# FeHSe2 (Pnnm): finding the biaxial strain in the (001) plane for a given density

For FeHSe2 (Pnnm), which biaxial strain in the (001) plane gives a density of 6.106 g/cm³, within 0.020 g/cm³? Each run is a PBE calculation in Quantum ESPRESSO 7.5. The calculations can be done at -2, -1, 0, +1 and +2 % and at no other setting.

At 0 %, the first run gives 6.234 g/cm³. Because stretching a crystal usually lowers its density and the current value is too high, the next setting to try is +1 %. This yields 6.147 g/cm³. Not far enough yet. Continuing in the same direction, the run at +2 % gives 6.067 g/cm³. No setting reaches 6.106 g/cm³ within the tolerance. The two neighbouring settings +1 % and +2 % give results on either side of it. Of these, +2 % is closer, with 6.067 g/cm³. Drawing a straight line between the results gives roughly +1.5 %.